**Locating a wanted bulk modulus among crystals of three elements**

Among 12 crystals of three elements, the search is for a crystal with a bulk modulus of 131.1 GPa, within 7.0 GPa, and the candidates are taken one by one and calculated with PBE using the unnamed code. Earlier calculations have already provided the volume per atom for every candidate, and these values are collected below.

| candidate | volume per atom (Å³) |
|---|---|
| SiPbC2 (P3m1) | 14.35 |
| MnCo2Si (Heusler) | 11.14 |
| Ga3BiAs2 (I-4m2) | 26.74 |
| Al2AsP (P3m1) | 22.14 |
| Sc4Se3S (Pm-3m) | 19.85 |
| MgZnSe2 (R3m) | 25.23 |
| HfVSi2 (Pmmm) | 15.34 |
| TiVZn6 (P4/mmm) | 14.52 |
| B3P2N (Cmc2_1) | 9.62 |
| WMoN2 (Pmm2) | 10.27 |
| CdSnP2 (I-42d) | 26.19 |
| Na7LiSe4 (P-43m) | 25.75 |

The choice of candidates is guided by earlier results for crystals of three elements, in which the bulk modulus is mostly lower where the volume per atom is larger. The first crystal calculated is Al2AsP, which gives 74.5 GPa. The result is too low, so a candidate with a smaller volume per atom is needed, and Sc4Se3S, at 19.85 Å³, gives 86.0 GPa. Drawing a straight line through the two most recent results places the target near a volume per atom of 10.87 Å³, so MnCo2Si, the closest of those left at 11.14 Å³, is calculated next and yields 220.8 GPa. A linear estimate from the two latest results gives a volume per atom of about 16.94 Å³ for the target, and HfVSi2, which at 15.34 Å³ comes nearest among the remaining crystals, gives 138.0 GPa. The search therefore ends with this crystal, which matches the target of 131.1 GPa after four runs.